Search among crystals that contain titanium for a specified formation energy

Which of 11 crystals that contain titanium has a formation energy of -3.0022 eV/atom, to within 0.1000 eV/atom? Candidates are calculated one after another with r2SCAN in VASP. The table below shows the volume per atom of each candidate, as obtained in earlier calculations.

| candidate | structure | volume per atom (Å³) |
|---|---|---|
| TiW | P4/mmm | 16.5 |
| HfTi5Ge4 | P4/m | 16.5 |
| TiAl4Co6Mo | I4/mmm | 11.7 |
| TiTaNb2O8 | Pm | 11.5 |
| TiO2 | I4_1/amd | 11.5 |
| KTi2BiO6 | Fm-3m | 11.8 |
| SrZrTi2O6 | P4/mmm | 11.6 |
| LiZrTiBiO6 | Cm | 14.5 |
| TiTe | NiAs type | 21.3 |
| Ti2MoN3 | Immm | 9.7 |
| Ti3W2Si3 | P6_3/mcm | 15.1 |

Among crystals that contain titanium, earlier results indicate that a larger volume per atom mostly goes with a higher formation energy. The choice of candidates follows this trend.

1. The initial calculation, for TiO2, returns -3.3716 eV/atom.
2. Too low. The search turns to KTi2BiO6, whose volume per atom of 11.8 Å³ is larger, and finds -2.6007 eV/atom.
3. Too high, so SrZrTi2O6 is tried next, with a smaller volume per atom of 11.6 Å³. Its result is -3.0880 eV/atom.

The deviation from the target is within the tolerance, which identifies this crystal as the one sought.